Finding the thickness of a hydrogen-capped film with (10-10) faces that gives SiGe (wurtzite) a chosen ionisation energy

The question is at which thickness of a hydrogen-capped film with (10-10) faces the ionisation energy of SiGe (wurtzite) reaches 4.546 eV, within 0.010 eV. Calculations with PBE in Quantum ESPRESSO 7.5 are used to answer it. The atomic positions and cell shapes had been optimised with PBEsol in advance. The accessible settings are limited to 6.8, 10.1, 13.5 and 16.9 Å.

At 16.9 Å, the first calculation gives 4.283 eV. The first run used an extreme setting, and its value was too low. Only settings on one side therefore remain. The next run uses 13.5 Å. It gives 4.327 eV. The last step went the right way but not far enough. The next run is at 10.1 Å, further on. It gives 4.403 eV. The direction was correct, but the step was too short. The search continues at 6.8 Å, which yields 4.547 eV. At 6.8 Å, the value of 4.547 eV lies close enough to 4.546 eV. The search is complete after four runs.

For reference, the runs are listed below. The order follows the sequence of the calculations.

| thickness (Å) | ionisation energy (eV) |
|---|---|
| 16.9 | 4.283 |
| 13.5 | 4.327 |
| 10.1 | 4.403 |
| 6.8 | 4.547 |